# Search over biaxial strain in the (001) plane for a target strain normal to the plane in K2FeCoSe4 (C2)

This search looks for the biaxial strain in the (001) plane at which K2FeCoSe4 (C2) has a strain normal to the plane of 0.88 %, within 0.09 %. Each run uses PBE in VASP 6.6.1. Runs are available only at -2.4, -1.2, +1.2 and +2.4 %.

The first setting is +2.4 %. It gives −0.81 %. So far the result is too low. Because a crystal that is stretched in a plane usually gets thinner across it, the search moved to +1.2 %. That run gave −0.41 %. From a straight line through the last two runs, the target lies at about −2.7 %. At −2.4 %, the nearest setting, the result is 0.90 %. This meets the target. At −2.4 %, the value is 0.90 %.